Calculations with PBE+D3 in CP2K 2026.2 are made, one candidate after another, to find which of 11 crystals that contain indium reaches a density of 5.43 g/cm³ within 0.05 g/cm³. The mean atomic mass is already known for each candidate and is listed below:

| candidate | structure | mean atomic mass (u) |
|---|---|---|
| Ga2InSbAs2 | Cm | 87.64 |
| Li2GaInO4 | P-3m1 | 32.80 |
| InSe | R3m | 96.90 |
| AlInSbP | Pmm2 | 73.63 |
| GaIn2Sb3 | P3m1 | 110.77 |
| In4Sb2AsP | Pm | 101.09 |
| AlInP2 | P3m1 | 50.94 |
| Ga2InBiO6 | R3 | 55.92 |
| GaIn3As3P | Pmm2 | 83.74 |
| AlInAsP | P3m1 | 61.92 |
| In5AsP4 | R3m | 77.29 |

The selection is guided by a trend found earlier for crystals that contain indium: those with a higher mean atomic mass tend to have a higher density.

For AlInSbP, the first candidate, the calculation yields 4.44 g/cm³. Being too low, this result points to a crystal with a higher mean atomic mass. The choice falls on In4Sb2AsP (101.09 u), which yields 5.31 g/cm³. Drawing a straight line through the last two points, one expects the target at a mean atomic mass of roughly 104.88 u. GaIn2Sb3, with 110.77 u, lies nearest to this and yields 5.42 g/cm³. Since this result is within the tolerance, the crystal in question is the one looked for.